Which of 14 crystals of space group Pnma has a formation energy of −2.55 eV/atom within 0.10 eV/atom? To answer this, the formation energy was calculated candidate by candidate using PBE+U in VASP.

The volume per atom of each candidate, taken from earlier calculations, is listed below.

| candidate | volume per atom (Å³) |
|---|---|
| GdIrGe | 19.44 |
| Gd2In3Ru2 | 22.41 |
| CaGd2Se4 | 27.95 |
| SrGdCuSe3 | 25.40 |
| MgCoSnO4 | 12.15 |
| CaVO3 | 11.25 |
| EuRhAs2 | 21.84 |
| EuMgGe | 25.38 |
| MnTl2O3 | 16.11 |
| EuPt2Ge | 19.93 |
| NiAgPO4 | 11.36 |
| GdTiO3 | 12.02 |
| Mn2AlO3F | 13.22 |
| LaCrO3 | 12.27 |

The choice of candidates relied on earlier results for crystals of space group Pnma, in which the formation energy is mostly higher where the volume per atom is larger.

Starting with EuRhAs2, the formation energy comes out as −0.81 eV/atom.

Too high. Moving to a smaller volume per atom, the next candidate is GdTiO3 (12.02 Å³), which yields −3.58 eV/atom.

A straight line through the last two results puts the target at a volume per atom of about 15.67 Å³. Of the remaining candidates, MnTl2O3 (16.11 Å³) comes nearest and gives −1.33 eV/atom.

Connecting the last two results by a straight line gives a volume per atom of about 13.89 Å³ for the target. The next candidate, Mn2AlO3F (13.22 Å³), gives −2.52 eV/atom.

With this result within the tolerance, the search is complete. It required four runs.